## Finding the pressure that gives Ti2Ga (P6_3/mmc) a target lattice parameter a

This section searches for the pressure at which Ti2Ga (P6_3/mmc) has a lattice parameter a of 4.4321 Å, within 0.0040 Å. The runs use PBEsol in GPAW. No values are stored for settings other than 0, 2.5, 5 and 7.5 GPa.

The first run, at 2.5 GPa, gives 4.4580 Å. It is known that pressure usually shortens the lattice parameters. With the current value too high, the next setting is 5 GPa, and it gives 4.4342 Å. This is within the tolerance, so the search ends here.